In this exercise we ask at which pressure the change in volume per atom of Nb (bcc) reaches -4.4 %, within 0.2 %. We answer it with EAM calculations in LAMMPS. Only the settings 2, 4, 6 and 8 GPa are open to us, so we work with these.

The first run, at 4 GPa, gives -2.3 %.

Since the result is too high and one point says nothing about the trend, we also try 8 GPa. This gives -4.4 %. The result falls within the tolerance, so the search is finished after two runs.